Goal: find the pressure that brings the minimum optical phonon frequency of V3Si (Pm-3n) to 180.4 cm⁻¹ within 1.0 cm⁻¹, using PET-OMat-S calculations in UPET. Runs are available only at 0, 4, 8 and 12 GPa.

A first calculation at 0 GPa yields 161.3 cm⁻¹.

I began at one end of the available settings. The value was too low, so the only settings left to try were on one side, and I continued with 4 GPa. It gave 171.3 cm⁻¹.

The straight line through the last two results meets the target at about 7.6 GPa. At 8 GPa, the closest setting, the result is 179.8 cm⁻¹.

This is close enough to the target of 180.4 cm⁻¹, and the search ends after three runs.